The aim is to identify which of 13 crystals that contain sulfur has a density of 5.023 g/cm³, within 0.200 g/cm³. The density is calculated for one candidate at a time with PET-OMat-S in UPET 0.3.1. The table below lists the candidates together with their mean atomic mass, which is available beforehand.

```
candidate           mean atomic mass (u)
Al3GaS6 (R3)                       34.30
ZnHgSeS (R3m)                      94.25
KNaH2S2 (Pm)                       21.37
Ca2SeS (P-6m2)                     47.80
CuCSN (R3m)                        30.41
Zn3SnS4 (P4/mmm)                   55.39
Cd3HgSe2S2 (Pmm2)                  94.99
Na4Mg2CS2 (P4/mmm)                 24.08
Sn2SeS (P4/mmm)                    87.11
Al2GaIn5S8 (C2)                    59.64
PtSn3Se2S6 (R-3m)                  75.13
NaAg2PS4 (I-42m)                   49.74
CoAuAs2S2 (P2_1)                   78.31
```

Among crystals that contain sulfur, a higher mean atomic mass has mostly been found together with a higher density in earlier results, and the search is guided accordingly.

Starting with Ca2SeS, a value of 2.611 g/cm³ was obtained.

To bring the value up, the next pick had a higher mean atomic mass. It was CoAuAs2S2, whose mean atomic mass was 78.31 u, and the result was 7.543 g/cm³.

A straight line through the last two results put the target at a mean atomic mass of about 62.72 u. Of the remaining candidates, Al2GaIn5S8 came nearest (59.64 u) and gave 3.998 g/cm³.

As the last result is too low, PtSn3Se2S6, with a higher mean atomic mass (75.13 u), was calculated next and gave 5.071 g/cm³.

The result lies within the tolerance, and the crystal is taken as the one that was looked for.